The question is which of 9 crystals of four elements has a Debye temperature of 256 K, within 20 K. We calculate the Debye temperature with SevenNet-l3i5 in SevenNet, one candidate at a time. What we already know for every candidate is the mean atomic mass, listed here.

```
candidate	mean atomic mass (u)
KLiTa2O6 (R3)	50
TiVSiC (R3m)	35
Ba2CeNbO6 (P4/mmm)	60
Cd4Te2SeS (P3m1)	102
YAlSi2O7 (C2)	26
MgZnHg2Se4 (I-42m)	101
Y2AlGaO6 (P-6m2)	37
AlTlCdTe4 (I-4)	122
MgPbSeS (R3m)	86
```

So for crystals of four elements, the earlier results suggest a rule: when the mean atomic mass is higher, the Debye temperature is mostly lower. We use that to pick candidates.

First we calculate TiVSiC. The result is 549 K.

The value is above the target, so we move to MgPbSeS, with its higher mean atomic mass of 86 u. It gives 243 K.

This result falls within the tolerance, which makes this crystal the one being looked for.